My aim in this section is to find the pressure at which WSnSe4 (P2/m) attains a lattice parameter c of 6.8876 Å, to within 0.0040 Å. The calculations were done with rev-vdW-DF2, using CP2K. Calculations are available only at the following settings: 0, 1, 2 and 4 GPa.

The run at 0 GPa, with which I began, gives 6.9767 Å. The value so far is too high. Since pressure usually shortens the lattice parameters, I move to 2 GPa, which gives 6.9312 Å. A straight line through the last two runs reaches the target at about 3.9 GPa. The nearest available setting is 4 GPa, and there I obtain 6.8894 Å. This meets the target of 6.8876 Å within the tolerance, which concludes the search.